**Search over strain along [0001] under uniaxial stress for a chosen volume per atom of SrMg2As2 (P-3m1)**

Question: at which strain along [0001] under uniaxial stress does the volume per atom of SrMg2As2 (P-3m1) reach 25.02 Å³, within 0.03 Å³? Answered with PET-OMAD-S calculations in UPET. Calculations can be done at 0, +1.5, +3 and +4.5 % only.

The first run, at 0 %, gives 24.55 Å³. The last result is too low, and stretching a crystal usually gives it more volume. The next run therefore uses +3 % and gives 25.01 Å³. This meets the target within the tolerance, and no further runs are needed.